### Picking, from crystals that contain niobium, a crystal with a chosen volume per atom

We are given 10 crystals that contain niobium and need one with a volume per atom of 12.75 Å³, to within 0.40 Å³. Candidates are calculated one by one using r2SCAN+D3(BJ)-ATM in the unnamed plane-wave code. The mean atomic mass of each candidate is already known and listed below.

```
candidate           mean atomic mass (u)
KNbO3 (C2/m)                        36.0
NbSiAs (P4/nmm)                     65.3
Nb2Br5Cl3 (Cm)                      69.2
NbSiO4 (Cmmm)                       30.8
Hf2NbWO8 (Cm)                       63.5
Ba2NbBiO6 (P4/mmm)                  67.3
TiNb4CN4 (R3m)                      48.8
ZrNb2SnS8 (P3m1)                    54.4
TaNbAl2O8 (Cm)                      38.0
Ti2NbWO8 (Cm)                       41.7
```

To guide the choice, we use a trend from earlier results for crystals that contain niobium: those with a higher mean atomic mass mostly have a larger volume per atom. A first calculation on Ba2NbBiO6 returns 15.69 Å³. To bring the result down, the search picks a crystal with a lower mean atomic mass: Hf2NbWO8 (63.5 u). It gives 12.91 Å³. So Hf2NbWO8 is the answer, with 12.91 Å³, found after two runs.